To find the thickness of a film with (10-10) faces that gives Rb2SnF6 (P-3m1) a minimum direct gap of 5.219 eV (within 0.004 eV), I ran GPAW 26.7.0 with PBE at several settings. Keep in mind that the settings are limited to 5.4, 10.7, 16.1 and 21.4 Å.

I started at 21.4 Å. That gave 5.193 eV. Since the first setting sits at the edge of the range and fell short, only one direction is open. I ran 16.1 Å next. The result is 5.216 eV. This lies within the tolerance of the target. The search took two runs.